At which biaxial strain in the (0001) plane does the minimum direct gap of LaYCl6 (P-6) reach 4.45 eV, within 0.01 eV? Calculations with r2SCAN in VASP answer this. Runs are possible only at 0, +1, +2 and +3 %.

We begin at 0 % and get 4.54 eV.

The first value was too high, and it came from an end setting. Only one direction is open. The next run uses +2 % and gives 4.45 eV.

The value lies within the tolerance, so we stop.